Selecting a crystal by minimum direct gap from crystals that contain aluminium

The goal is a minimum direct gap of 2.119 eV, with a tolerance of 0.100 eV. We go through 10 crystals that contain aluminium one at a time and calculate the minimum direct gap with LDA (VWN) in FLEUR. The crystal structures come from a prior relaxation with PBEsol. The table below lists the known mean atomic mass for every candidate.

```
candidate    structure  mean atomic mass (u)
AlN          rock salt                    20
Al4InN5           R-3m                    29
BaAlGeH           P3m1                    59
Al2GaSb3          P3m1                    81
AlBP2            P-4m2                    25
ZnAl2S4         spinel                    35
ScAlGaN3          P3m1                    31
AlIn2AsP2         Imm2                    66
AlCuO2            R-3m                    31
AlP        zinc blende                    29
```

The choice follows a trend in earlier results for crystals that contain aluminium: where the mean atomic mass is higher, the minimum direct gap is mostly smaller.

A calculation on Al2GaSb3 opens the search and returns 0.373 eV.

To bring the result up toward the target, we choose a lower mean atomic mass: BaAlGeH with 59 u, giving 1.169 eV.

The result lies below the target. We move to a lower mean atomic mass and take ZnAl2S4 (35 u), which yields 2.328 eV.

The search ends here without a match. The results so far and the search rule place the wanted crystal at mean atomic mass between 35 u and 59 u, but none of the untried candidates falls in that range. The closest result is that of ZnAl2S4, at 2.328 eV.